A search of crystals of space group Pmm2 for a given density

Task: find which of 13 crystals of space group Pmm2 has a density of 12.991 g/cm³, within 0.400 g/cm³. Density is calculated one candidate at a time with PET-OMat-S in UPET. Mean atomic mass is already known for each candidate:

| candidate | mean atomic mass (u) |
|---|---|
| Nb3Co2NiRu6 | 88 |
| Fe2PdPt | 103 |
| Al4NiCu2Pt | 61 |
| La2Al3Sn | 80 |
| Sr2Ca2InBi | 97 |
| TiTaV2Si4 | 55 |
| NiPdGe2 | 78 |
| CaMgAsCl | 44 |
| NiPdPtRu3 | 111 |
| Cu5PdSn2 | 83 |
| V3Cr3Ga2 | 56 |
| Zr2HfTiO8 | 45 |
| Na2PC2N | 19 |

Earlier results for crystals of space group Pmm2 show that those with a higher mean atomic mass mostly have a higher density. This guides the choice of the next candidate.

Starting with Na2PC2N, the calculated density is 1.580 g/cm³. The value is too low. Fe2PdPt, whose mean atomic mass is higher at 103 u, gives 12.343 g/cm³. Estimating linearly, the target corresponds to a mean atomic mass of about 108 u. NiPdPtRu3, at 111 u, is run next and gives 13.240 g/cm³. With this result inside the tolerance, this crystal is the answer. The search ends.